Which of the crystals that contain scandium has the wanted band gap

Which of 13 crystals that contain scandium has a band gap of 1.879 eV, within 0.090 eV? We calculate the band gap with r2SCAN in VASP 6.6.1, one candidate at a time. The following table collects the volume per atom of the candidates, as earlier calculations give it.

| candidate | structure | volume per atom (Å³) |
|---|---|---|
| Sc2Hf2InN5 | R-3m | 12.96 |
| Ba2ScNbO6 | Pmm2 | 14.17 |
| ScMnS2 | P4/mmm | 17.57 |
| Sc6AlInN8 | Pmm2 | 11.26 |
| Sc5Ga3 | P6_3/mcm | 21.06 |
| Sc2TiFeO6 | Amm2 | 16.50 |
| CsScNb2O7 | P4/mmm | 15.03 |
| ScSi4Sn3 | Pm-3m | 22.04 |
| ScTaPb2O6 | Amm2 | 13.88 |
| Sc2AlAg3O6 | C2/m | 12.84 |
| ScAlO3 | cubic perovskite | 9.41 |
| LiSc2Ga2 | P4/mbm | 19.24 |
| ScAl2GaAs4 | I4/mmm | 19.23 |

Among crystals that contain scandium, a larger volume per atom mostly goes with a smaller band gap, as earlier results show. The search uses this to choose its candidates. The search starts with Ba2ScNbO6, whose band gap comes out as 1.583 eV. A smaller volume per atom should raise the value, so we try Sc2Hf2InN5 (12.96 Å³) and find 0.416 eV. Against the rule of thumb, Sc2Hf2InN5 takes us further from the target. The volume per atom does not decide the outcome alone. A smaller volume per atom should raise the value, so we try ScAlO3 (9.41 Å³) and find 1.821 eV. This crystal is therefore the one the search looks for.